Finding the biaxial strain in the (001) plane at which AlNi (CsCl type) reaches a target volume per atom

Calculations with PBE in VASP are used to locate the biaxial strain in the (001) plane at which AlNi (CsCl type) has a volume per atom of 12.33 Å³, within 0.01 Å³. Calculations are available only at 0, +0.75, +1.5 and +2.25 %.

At +1.5 %, the starting point, the value is 12.22 Å³. So far the value is too low. It is known that stretching a crystal usually gives it more volume. The next run accordingly used +2.25 % and obtained 12.32 Å³. The target of 12.33 Å³ is met at +2.25 %, where the value is 12.32 Å³. The search required two runs.